In this example we wanted to know at which strain along [11-20] under uniaxial stress the mean nearest-neighbour distance of ZnS (wurtzite) reached 2.3198 Å, within 0.0006 Å. We answered this with SevenNet-0+D3(BJ) calculations in SevenNet. We restricted ourselves to -3, -2, -1 and 0 %, because no calculations could be carried out at any other setting.

Our first run was at 0 %. It gave 2.3319 Å. At this point the value was too high. We knew that stretching a crystal usually moves its atoms apart, so we chose -1 % as the next setting, on the side that this pointed to. It gave 2.3275 Å.

The last two runs defined a straight line, which met the target at about -2.8 %. We chose -3 % as the nearest setting, and it gave 2.3198 Å. That met the target: at -3 % the value was 2.3198 Å. We needed three runs in total to reach 2.3198 Å.